The question here is which of 8 crystals of space group P-43m that contain selenium has an effective hole mass of 0.21 mₑ, to within 0.02 mₑ. I calculated the effective hole mass of the candidates one after another with PBEsol, using VASP. The following table gives the previously calculated minimum direct gap for each candidate.

```
candidate   minimum direct gap (eV)
Mg3HgSe4                        1.3
Zn3CdSe4                        1.0
Mg3CdSe4                        1.9
HfTlCu3Se4                      1.8
NbCu3Se4                        1.8
NbAg3Se4                        1.8
Na3CaLaSe4                      2.6
NbAu3Se4                        0.9
```

Among crystals of space group P-43m that contain selenium, a larger minimum direct gap has in earlier calculations mostly gone together with a larger effective hole mass, and I relied on this to choose the next candidate.

1. The search opened with NbCu3Se4, which yielded 0.58 mₑ.
2. With the result too high, I selected Mg3HgSe4, which has a smaller minimum direct gap of 1.3 eV. It yielded 0.35 mₑ.
3. Drawing a straight line through the two most recent points, I expect the target at a minimum direct gap of roughly 1.0 eV. I therefore calculated Zn3CdSe4, whose minimum direct gap of 1.0 eV is the closest left, and obtained 0.20 mₑ.

This agrees with 0.21 mₑ within the tolerance, so no further candidates needed to be examined.